Target: a volume per atom of 13.60 Å³ for WSnO5 (Pmn2_1), tolerance 0.03 Å³. Variable: pressure. Calculations: r2SCAN in VASP 6.6.1. The set of permitted settings is 0, 3, 6 and 9 GPa. Runs outside this set are not possible.

The first run, at 0 GPa, gives 14.06 Å³.

Status: too high. Because pressure lowers the volume per atom, the search moves to 6 GPa, which yields 13.62 Å³.

This satisfies the tolerance, so no further runs are needed. Total: two runs.